The goal is to find the strain along [1-100] under uniaxial stress at which the uniaxial stress for InAgO2 (R-3m) comes to -2.3 GPa, within 0.3 GPa. I ran rMS-RPBEl calculations in VASP 6.6.1 at several settings. We can only run at -2.4, -1.2, +1.2 and +2.4 %, which means the closest match among those is the best we can report.

The first run, at -2.4 %, gives -3.1 GPa.

The value so far is too low. Since more stretching needs more tensile stress, the next setting to try is +1.2 %, which gave 1.4 GPa.

Going by a straight line through the previous two points, the target should be near -1.8 %. At -1.2 %, the nearest setting on offer, the result is -1.7 GPa.

So the search ends without a match. The results for -2.4 % and -1.2 % bracket -2.3 GPa, but both are outside the tolerance. The nearest is -1.2 % at -1.7 GPa, and a linear interpolation suggests the target would be reached at about -1.7 %.